This memo describes a search for the pressure at which Al6C3N2 (R-3m) has a volume per atom of 11.054 Å³, with a tolerance of 0.030 Å³. The calculations use PBEsol in VASP. Only the following settings can be evaluated: 0, 3, 6 and 12 GPa.

At 0 GPa, the initial run gives 11.225 Å³. At this stage the result is too high. It is known that pressure lowers the volume per atom. The search therefore moves to 3 GPa, where the value is 11.036 Å³. The result agrees with the target of 11.054 Å³ within the tolerance, so no further runs are needed.